Question: at which pressure does the band gap of GaN (zinc blende) reach 2.99 eV, within 0.07 eV? Calculations with PBEsol in the unnamed plane-wave code are used to find out. Runs can be done only at -2, -1, 0, 1.8, 4.2, 9, 18, 30, 45 and 60 GPa.

Starting at -2 GPa, the calculation gives 1.63 eV. With the first run at the end of the range and the result too low, the search can only go one way. 9 GPa comes next and gives 1.98 eV. On a linear estimate the target lies at about 40.7 GPa. The closest setting that can be run is 45 GPa: 2.75 eV. A straight line through the last two runs reaches the target at about 56.2 GPa. The nearest available setting is 60 GPa, which gives 2.99 eV. Close enough to 2.99 eV. Stopped after four runs.

Each run from the steps above appears here in sequence.

```json
[
  {"pressure (GPa)": -2, "band gap (eV)": 1.63},
  {"pressure (GPa)": 9, "band gap (eV)": 1.98},
  {"pressure (GPa)": 45, "band gap (eV)": 2.75},
  {"pressure (GPa)": 60, "band gap (eV)": 2.99}
]
```